How to screen crystals of two elements for a target Young's modulus

Here we look for a crystal with a Young's modulus of 45 GPa, within 8 GPa, among 14 crystals of two elements. One candidate at a time is calculated with PET-MAD-S 1.6 using UPET.

From earlier calculations we already know the volume per atom of each candidate. The table lists them.

| candidate | volume per atom (Å³) |
|---|---|
| ZrV2 (cubic Laves) | 16.7 |
| LuB6 (Pm-3m) | 9.5 |
| TiRu3 (Immm) | 14.1 |
| ZnAg3 (Imm2) | 16.6 |
| InSe (rock salt) | 25.2 |
| Si7Ge5 (Cm) | 21.2 |
| Ta3Al5 (Pmmm) | 16.0 |
| GaAs (zinc blende) | 22.8 |
| CuO (zinc blende) | 11.2 |
| TaAl3 (I4/mmm) | 15.6 |
| Ag2Pt3 (C2/m) | 16.1 |
| Sn3Sb5 (P4mm) | 30.6 |
| SrSi2 (Pnma) | 25.8 |
| NbW (CsCl type) | 17.0 |

What do earlier results for crystals of two elements tell us? Mostly, a larger volume per atom goes together with a lower Young's modulus, and we will let this guide the choice. To start, we calculate Ag2Pt3 and obtain 111 GPa. The value lies above the target. A crystal with a larger volume per atom is therefore next: Si7Ge5, whose volume per atom is 21.2 Å³. It gives 126 GPa. This time the rule of thumb did not hold: Si7Ge5 took us further from the target. Clearly the volume per atom is not the only factor, so we go on. Because the result is too high, we choose SrSi2, whose volume per atom of 25.8 Å³ is larger. Its result is 59 GPa. That is too high, so next is a crystal with a larger volume per atom: Sn3Sb5, at 30.6 Å³. It gives 45 GPa. Here we have found the crystal we wanted, after four runs.